To find which of 12 crystals with the zinc-blende structure has a transverse speed of sound of 1.213 km/s within 0.080 km/s, candidates are calculated one at a time with PBE+D3(BJ) in VASP.

The mean atomic mass of each candidate is already known and is listed below:

```
candidate  mean atomic mass (u)
InAs                         95
InP                          73
CdSe                         96
ZnO                          41
HgSe                        140
GaP                          50
InSb                        118
GaN                          42
InN                          64
CdS                          72
ZnSe                         72
CdTe                        120
```

Among crystals with the zinc-blende structure, a higher mean atomic mass has mostly gone with a lower transverse speed of sound in earlier results, and the search uses this as a guide.

Starting with InSb, the transverse speed of sound comes out at 1.855 km/s.

To bring the value down, a crystal with a higher mean atomic mass is chosen: HgSe, at 140 u. It gives 1.263 km/s.

With this result the target is met, and the search among the crystals is complete.